## Searching crystals that contain boron for a wanted band gap

Question for this entry: which of the 11 crystals that contain boron reaches a band gap of 6.0 eV (within 0.2 eV)? Each candidate gets its own HSE06@PBE calculation in GPAW. Geometries: relaxed earlier with r2SCAN, then kept fixed for these calculations.

I list the known mean atomic mass of every candidate here:

| candidate | mean atomic mass (u) |
|---|---|
| AlInB2N4 (Pm) | 27.43 |
| Al2BN3 (P3m1) | 17.80 |
| GaBN2 (P-4m2) | 27.14 |
| BPO4 (P3_121) | 17.63 |
| Ga7BN8 (Pm) | 38.18 |
| InBO3 (R-3c) | 34.73 |
| AlBN2 (Cm) | 16.45 |
| Ga2InBN4 (P3m1) | 40.14 |
| In2BN3 (P3m1) | 47.08 |
| KBe2BH2O3 (R32) | 13.11 |
| GaBP2 (R3m) | 35.62 |

Previous results for crystals that contain boron link a higher mean atomic mass with a smaller band gap in most cases, and I choose the next candidate with that in mind.

I started with InBO3 and got 4.6 eV. That falls short, so I went to a lower mean atomic mass with GaBN2 (27.14 u): 4.4 eV. I expected GaBN2 to come closer, but it moved away. The mean atomic mass does not tell the whole story. To bring the value up I chose Al2BN3, whose mean atomic mass of 17.80 u is lower. Its result is 5.7 eV. A straight line through the last two results puts the target at a mean atomic mass of about 15.64 u. Among those left, AlBN2 comes nearest (16.45 u), and it gives 3.7 eV. The result for AlBN2 moved away from the target, against the rule of thumb, so the mean atomic mass is not all that counts. To bring the value up I chose KBe2BH2O3, whose mean atomic mass of 13.11 u is lower. Its result is 6.0 eV. Good enough: this crystal meets the target, and it took five runs.